WMoN2 (P3m1): biaxial strain in the (10-10) plane required for a given in-plane stress

The biaxial strain in the (10-10) plane at which the in-plane stress of WMoN2 (P3m1) equals -6.66 GPa, to within 0.80 GPa, is found by calculations in SIESTA 5.4.2 with revPBE. Admissible settings: -2, -1, +1 and +2 %. No intermediate values can be computed.

The first run, at +2 %, gives 8.58 GPa. The current result is too high. It is known that more stretching needs more tensile stress. The search therefore moves to -1 %, which yields -3.83 GPa. A line through the last two points meets the target at about -1.7 %. The run at -2 %, the nearest setting, yields -6.52 GPa. This meets the target -6.66 GPa within the tolerance. The search ends, having taken three runs.